Here's the question. At what biaxial strain in the (100) plane does the band gap of Mg3HgO4 (Cmmm) reach 0.802 eV, within 0.010 eV? We answer it with PBE calculations in VASP 6.6.1. Runs are possible at -2.25, -1.5, -0.75 and 0 %. That's the full list.

Let's begin at 0 %. We get 0.657 eV. Too low at the extreme setting. So we can drop that end and look only the other way. −1.5 % is next. The result is 0.804 eV. Target met. At −1.5 % the result is 0.804 eV, after two runs in total.